# Shear strain between [010] and [001] as a handle on the band gap of NaLaTi2O6 (Amm2)

At which shear strain between [010] and [001] does the band gap of NaLaTi2O6 (Amm2) reach 2.12 eV, to within 0.01 eV? We answer this with PBE calculations in CP2K. Runs are possible only at the following settings: 0, +1.8, +3.6 and +5.4 %.

At 0 %, the first result is 2.08 eV.
An extreme setting was used first, and the result was too low. The remaining candidates all lie on one side of it. Next is +3.6 %, with a result of 2.15 eV.
From the last two runs, a linear estimate places the target at about +2.1 %. At +1.8 %, the nearest available setting, we obtain 2.12 eV.
This result is close enough to 2.12 eV, so we stop here.